## Finding a crystal with a chosen electron affinity among films with (0001) faces that contain oxygen

Here we search 11 films with (0001) faces that contain oxygen for an electron affinity of 5.664 eV within 0.100 eV. We run PBEsol calculations in the unnamed code, one candidate after the other. From earlier calculations we already know the band gap of every candidate. These values are collected in the following table.

| candidate | crystal structure | film | band gap (eV) |
|---|---|---|---|
| GaInO3(0001) | R-3 | 14.1 Å | 1.7 |
| SnO2(0001) | P3_221 | 12.5 Å | 1.5 |
| Gd2SO2(0001) | – | 12 Å, S at the surface | 1.7 |
| Y2O3(0001) | P-3m1 | 11.6 Å | 4.2 |
| TiZnO3(0001) | R-3 | 18.4 Å | 3.1 |
| TiNiO3(0001) | R-3 | 9.0 Å | 0.5 |
| SiO2(0001) | P3_221 | 5.4 Å | 3.5 |
| Gd2O3(0001) | – | 12 Å, O at the surface | 3.0 |
| GeO2(0001) | P3_221 | 19.0 Å | 3.4 |
| Si7Se2O12(0001) | – | 13 Å, Se at the surface | 2.4 |
| LaOF(0001) | R-3m | 20.1 Å | 4.0 |

Earlier results for films with (0001) faces that contain oxygen show that those with a larger band gap mostly have a smaller electron affinity. We use this to guide the choice.

The search starts at Y2O3(0001), and the electron affinity we obtain is 2.192 eV. The result is below the target, so the next candidate should have a smaller band gap. We take SnO2(0001), whose band gap is 1.5 eV, and get 5.760 eV. This result agrees with 5.664 eV within the tolerance, and the search ends with this crystal after two runs.